Exercise: search 10 crystals that contain zirconium for a shear modulus of 79 GPa. The tolerance is 5 GPa. We calculate one candidate at a time with PET-OMat-S in UPET 0.3.1. For each candidate, the formation energy is known from earlier work. We list them here.

| candidate | structure | formation energy (eV/atom) |
|---|---|---|
| Zr3CoNi4Si4 | Pm | -0.7430 |
| Zr2TaN3 | I4/mmm | -1.5084 |
| ZrSi4GeN8 | I-4 | -0.8864 |
| ZrTa4N5 | P-6m2 | -1.2548 |
| ZrTi2N3 | I4/mmm | -1.7426 |
| Zr2Si3GeN8 | R-3m | -0.7930 |
| ZrGeN2 | R-3m | -0.5937 |
| ZrB2 | P6/mmm | -0.9947 |
| Zr3W2Si3 | P6_3/mcm | -0.6319 |
| Zr3C2N | P6_3/mcm | -1.1067 |

Earlier results give us a guide for crystals that contain zirconium. In them, the formation energy and the shear modulus mostly move in opposite directions. So a higher formation energy points to a lower shear modulus.

We start with Zr3C2N. The calculation gives 149 GPa.

That value is too high. A higher formation energy should help, so we try ZrGeN2 (-0.5937 eV/atom). The result is 83 GPa.

The tolerance is met. We have found the crystal after two runs.